We seek the pressure at which the mean nearest-neighbour distance of GaCuSe2 (I-42d) equals 2.4136 Å to within 0.0020 Å. The calculations use PET-OMat-S as implemented in UPET. Runs are limited to 0, 1, 2, 3 and 4 GPa, and no intermediate settings are available.

Starting at 0 GPa, we obtain 2.4394 Å. So far the value is too high. It is known that pressure usually brings the atoms closer together. The search therefore moves to 1 GPa, which gives 2.4261 Å. A straight line through the last two runs reaches the target at about 1.9 GPa. The nearest available setting is 2 GPa, which gives 2.4139 Å. This agrees with the target of 2.4136 Å within the tolerance, and the search ends after three runs.